## Screening crystals of space group Pm for a target bulk modulus

Which of 12 crystals of space group Pm has a bulk modulus of 50.3 GPa, within 2.0 GPa? The bulk modulus is calculated with PET-OMat-S+D3(BJ) in UPET 0.3.1 for one candidate at a time.

For each candidate, the volume per atom is already available from earlier calculations. Values are listed below.

```
candidate       volume per atom (Å³)
In8As5P3                      27.422
W3MoTe2Se4S2                  20.489
W3MoTe2Se3S3                  20.268
ScAlIn4N6                     11.781
BiSbTe2Se                     31.121
Al2Ga2In2Sb5As                29.823
MnCdCu4Si2Se8                 21.599
Al3Ga2InSb6                   29.927
BiSb3Te4Se2                   30.611
Al3InSbAsP2                   24.199
Sb3As5Se12                    24.952
Sb4Te5S                       30.525
```

The choice relies on earlier results for crystals of space group Pm: where the volume per atom is larger, the bulk modulus is mostly lower.

First candidate: Al3InSbAsP2. Its bulk modulus is 66.9 GPa.

Above target. In8As5P3, whose volume per atom is larger at 27.422 Å³, gives 56.8 GPa.

From a straight line through the last two points, the target corresponds to a volume per atom of about 29.496 Å³. Al2Ga2In2Sb5As, at 29.823 Å³, comes nearest among those left and yields 49.1 GPa.

With a target of 50.3 GPa, this crystal meets the criterion, and no further crystals are needed.